At what shear strain between [1-100] and [11-20] does BP (wurtzite) have a mean nearest-neighbour distance of 1.938 Å, within 0.001 Å? This is determined by calculation, using PBE0-1/3 in VASP 6.6.1. Only the settings 0, +2.25, +4.5 and +6.75 % are available for calculation.

We began at 0 %, which gives 1.947 Å. Because the first setting was at the edge of the range and its value was too high, the remaining settings all lie in one direction. +4.5 % follows and returns 1.928 Å. A straight line through the last two runs suggests +2.1 %. The nearest setting that can be used is +2.25 %, giving 1.937 Å. The value falls within tolerance, which concludes the search after three runs.